Finding the biaxial strain in the (0001) plane at which CrMoS4 (P-6m2) reaches a target maximum zone-centre phonon frequency without LO shift

Here is how I found the biaxial strain in the (0001) plane at which CrMoS4 (P-6m2) has a maximum zone-centre phonon frequency without LO shift of 483 cm⁻¹, to within 1 cm⁻¹. All runs were done with PBE+D3(BJ) in the unnamed plane-wave code. I should add that I can only run the calculations at -1.2, 0, +1.2 and +2.4 % and at nothing in between.

At 0 %, the first calculation came out at 500 cm⁻¹. Since the result was too high and one point alone gives no direction, I added a run at -1.2 %, which came out at 506 cm⁻¹. A straight line through the last two runs reaches the target at about +3.4 %, and the nearest setting available is +2.4 %, which gave 484 cm⁻¹. Since this lies within the tolerance, the search was complete after three runs.